Exercise: at which thickness of a film with (10-10) faces does the mean nearest-neighbour distance of Ir3W (P6_3/mmc) reach 2.6729 Å, within 0.0030 Å? We answer this with PBEsol calculations in the unnamed code. Consider only 4.8, 9.5, 14.3 and 19 Å, since runs at any other setting are not possible here.

Start with 4.8 Å. The result is 2.6288 Å. At the outermost setting the value is too low. The remaining candidates all lie on one side, and the next is 9.5 Å. This run gives 2.6573 Å. The value moved toward the target but did not reach it, so we continue to 14.3 Å. The result is 2.6745 Å. The result is within the tolerance of the target value, so no further run is needed. The search took three runs.